The task is to find the biaxial strain in the (010) plane at which Fe3Ni3Pt2 (Pmmm) has a density of 12.60 g/cm³, to within 0.01 g/cm³. Each run uses PBEsol in VASP 6.6.1. Runs can only be done at -1, -0.5, 0, +0.5 and +1 %. Nothing in between is available.

The search begins at 0 %, with a result of 12.66 g/cm³. So far the result is too high. It is known that stretching a crystal usually lowers its density. This points to +1 % as the next setting, and it gives 12.54 g/cm³.

The linear estimate from the last two runs puts the target near +0.50 %. We run at +0.5 %, the closest setting, and obtain 12.60 g/cm³. This meets the tolerance, which ends the search after three runs.